To identify a crystal with a density of 1.71 g/cm³ (tolerance 0.10 g/cm³) among 11 crystals of space group R3m, PBEsol calculations were run in Quantum ESPRESSO for one candidate at a time.

The mean atomic mass was already known for every candidate and is listed below.

```
candidate   mean atomic mass (u)
YAsO3                       42.4
TaVCN                       64.5
Cd4Te3Se                   113.9
CaTiO2F2                    26.3
In5Sb2As2P                  99.8
CsMnCl3                     58.8
NaAsCO                      31.5
B12AsP                      16.8
HfSi4Ge4C                   59.3
InAgBr2                     95.6
CdZnS2                      60.5
```

Earlier results for crystals of space group R3m showed that those with a higher mean atomic mass mostly had a higher density. This guided the choice of candidates.

1. Starting with Cd4Te3Se, we obtained 5.77 g/cm³.
2. Since the value exceeded the target, the next candidate had a lower mean atomic mass. This was CsMnCl3 (58.8 u), which gave 3.69 g/cm³.
3. The next candidate, NaAsCO, was chosen for its lower mean atomic mass of 31.5 u, because the previous value was too high. It gave 1.74 g/cm³.

This crystal was therefore the one sought, and the search ended.